Calculations with PBE in VASP 6.6.1 determine the biaxial strain in the (001) plane at which the Fermi velocity of TiTaCuRu (F-43m) comes to 2.44 ×10⁵ m/s, within 0.01 ×10⁵ m/s. Runs are available only at -2.4, -1.6, -0.8 and 0 %.

The run at 0 % comes first and gives 2.62 ×10⁵ m/s. With the extreme setting, the first result was too high. The search therefore continued on the one remaining side with -0.8 %, which gave 2.61 ×10⁵ m/s. Since the target was not yet reached, the search goes further to -1.6 %, which gives 2.54 ×10⁵ m/s. A linear estimate points to roughly -2.74 %, so the next run is at the nearest setting, -2.4 %. It gives 2.44 ×10⁵ m/s. This is within the tolerance. The search ends after four runs.